Adjusting the pressure to set the lattice parameter a of Si8Ge3C5 (Pm)

We seek the pressure at which Si8Ge3C5 (Pm) has a lattice parameter a of 6.4113 Å, to within 0.0030 Å, and determine it with SevenNet-l3i5 calculations in SevenNet. For this question the available settings are 0, 5, 10 and 20 GPa, and the answer must be drawn from among them.

We begin at 0 GPa and obtain 6.4685 Å. It helps here to recall that pressure usually shortens the lattice parameters. The value obtained so far is too high, so the next run uses 10 GPa, on the side this indicates, and yields 6.4193 Å.

The last step went the right way but not far enough, so the next run is made further on, at 20 GPa. It gives 6.4101 Å. This lies within the tolerance of the target, so the search ends after three runs. Exactly 6.4113 Å would lie, by interpolation between the runs, at about 18.70 GPa.